Finding the pressure at which LaScAl2O6 (P4/mmm) reaches a chosen minimum direct gap

For LaScAl2O6 (P4/mmm), the task is to find the pressure at which the minimum direct gap comes to 2.488 eV, give or take 0.008 eV. The runs were done with PBE in GPAW. Keep in mind that we can only run the calculations at 0, 5, 10 and 15 GPa, so the answer has to be one of those settings.

A first run at 10 GPa gives 2.541 eV.

That lies above the target, and from one run there is no way to know the right direction. So I checked 15 GPa, and it gives 2.574 eV.

The last two points, joined by a straight line, hit the target at about 2.0 GPa. The nearest setting to that is 0 GPa, which comes out at 2.462 eV.

A linear estimate from the last two runs suggests 3.5 GPa. I ran the nearest available setting, 5 GPa, and got 2.504 eV.

Neither 0 GPa nor 5 GPa gives a value within the tolerance, although the target of 2.488 eV lies between their results and they are adjacent settings. The closest is 5 GPa, with 2.504 eV. A linear estimate places the target at about 3.1 GPa.

Below are all the runs described above, listed in the order I made them.

```
pressure (GPa)  minimum direct gap (eV)
10                                2.541
15                                2.574
0                                 2.462
5                                 2.504
```